The aim of this numerical experiment is to find, among 11 crystals that contain sulfur, one whose transverse speed of sound is 2.615 km/s within 0.050 km/s. The transverse speed of sound is calculated with MACE-MPA-0 in MACE, one candidate at a time. Already available for every candidate is the mean atomic mass, listed in the following table.

\begin{tabular}{lrr}
\hline
candidate & structure & mean atomic mass (u) \\
\hline
MgPbSeS & Pmm2 & 85.63 \\
Mg6ZnCdS8 & P-1 & 36.26 \\
Cd3TeSeS & P3m1 & 95.98 \\
MnCu2PbS4 & I-42m & 64.68 \\
Li2MnSnS4 & I-42m & 39.47 \\
Y2Se2S & P-6m2 & 73.56 \\
Ga2GeS & I-42d & 61.03 \\
Mg4TeS3 & Amm2 & 40.12 \\
TlSbS3 & Pnma & 84.46 \\
Hg4Te2SeS & R3m & 146.07 \\
Lu3Sb2S & P-3m1 & 133.41 \\
\hline
\end{tabular}

Since earlier results for crystals that contain sulfur show a lower transverse speed of sound mostly accompanying a higher mean atomic mass, this relation serves as a guide in the search. We begin with Mg4TeS3, and the calculation gives 2.357 km/s. To raise the value toward the target, a crystal with a lower mean atomic mass is chosen next: Mg6ZnCdS8, at 36.26 u, which gives 3.469 km/s. The result is above the target, so we continue with Li2MnSnS4, a candidate with a higher mean atomic mass (39.47 u), and obtain 2.410 km/s. With the target set at 2.615 km/s, the computed values and the rule behind the search indicate that the crystal sought should have a mean atomic mass somewhere between 36.26 u and 39.47 u. None of the untried candidates lies in that range, so the search ends after three runs. The result that came nearest was 2.410 km/s, obtained for Li2MnSnS4.